### Finding the isotropic strain that gives SnS2 (CdI2 type) its wanted shortest interatomic distance

The task: find the isotropic strain that gives SnS2 (CdI2 type) a shortest interatomic distance of 2.551 Å, within 0.001 Å. We use r2SCAN+rVV10 in the unnamed code. The available runs use -2.15, -2.12, -1.71 and 0 %, and nothing lies in between.

The search begins at 0 %, which gives 2.571 Å. The current result is too high. Since stretching the lattice lengthens the bonds, the next run moves to -2.12 %, which gives 2.547 Å.

The last two runs, joined by a straight line, point to about -1.767 %. At -1.71 %, the nearest available setting, we find 2.551 Å. The run at -1.71 % gives 2.551 Å, which meets the target of 2.551 Å. The search takes three runs.